**Finding the biaxial strain in the (100) plane at which Nb3V3S8 (Pm) reaches a target mean nearest-neighbour distance**

The question here is at which biaxial strain in the (100) plane the mean nearest-neighbour distance of Nb3V3S8 (Pm) reaches 2.4016 Å, within 0.0010 Å, and we answer it with MACE-MPA-0 calculations in MACE 0.3.16. We're limited here, because the only settings available for a run are -1.2, 0, +1.2 and +2.4 %.

We start at 0 %, which gives 2.4033 Å. What we have so far is too high. Physics helps here: stretching a crystal usually moves its atoms apart. Following that, the next setting is -1.2 %, and it gives 2.3985 Å. The target of 2.4016 Å lies between the results for the neighbouring settings -1.2 % and 0 %, and since there is nothing available between them and neither result is within the tolerance, no setting meets the target. The closest is 0 %, with 2.4033 Å. A straight line between the two would hit the target at about -0.4 %.